### Finding the strain along [1-100] under uniaxial stress at which GaInP2 (P3m1) reaches a wanted minimum direct gap

Using SIESTA with PBE, we search for the strain along [1-100] under uniaxial stress at which the minimum direct gap of GaInP2 (P3m1) equals 0.682 eV, allowing 0.005 eV. Runs can be performed at -3, -2, -1 and 0 %, but not at any intermediate setting.

Our first run is at 0 % and gives 0.693 eV.

Starting from an extreme setting, the first result came out too high. This leaves the settings on one side only, and the next run, with -1 %, yields 0.670 eV.

No available setting meets the tolerance. The neighbours -1 % and 0 % bracket the target of 0.682 eV, and 0 % comes closest at 0.693 eV. Linear interpolation puts the target near -0.5 %.